Problem: 12 crystals with the hcp structure are candidates for a maximum zone-centre phonon frequency without LO shift of 84 cm⁻¹, within 6 cm⁻¹. We calculate them one by one with PBE in VASP. Below, bulk modulus for each candidate, taken from earlier calculations.

| candidate | bulk modulus (GPa) |
|---|---|
| In | 34 |
| Ni | 196 |
| Ir | 347 |
| Ti | 112 |
| Ru | 315 |
| Au | 137 |
| Pd | 166 |
| Hf | 108 |
| Os | 408 |
| Tl | 26 |
| Sc | 54 |
| Co | 215 |

Guide: in earlier results for crystals with the hcp structure, the maximum zone-centre phonon frequency without LO shift is mostly higher where the bulk modulus is higher.

Candidate 1 is Ni, which gives 284 cm⁻¹. To bring the value down, we choose a lower bulk modulus. Tl has 26 GPa and gives 81 cm⁻¹. This is the crystal sought, found after two runs.